Uniaxial stress of GeS2 (I-42d) as a function of strain along [001] under uniaxial stress

The strain along [001] under uniaxial stress at which the uniaxial stress of GeS2 (I-42d) equals -0.377 GPa, to within 0.040 GPa, is found by calculations in ABINIT 10.8.3 with PBEsol. Only the following settings are available for calculation: -3, -1.5, +1.5 and +3 %.

The search begins at +1.5 %, where the value is 0.221 GPa. With the value too high, the next setting is chosen on the side indicated by physics: more stretching needs more tensile stress. This gives -3 %, with the result -0.391 GPa.

With -0.391 GPa at -3 %, the condition is fulfilled after two runs. The interpolated setting for exactly -0.377 GPa is about -2.90 %.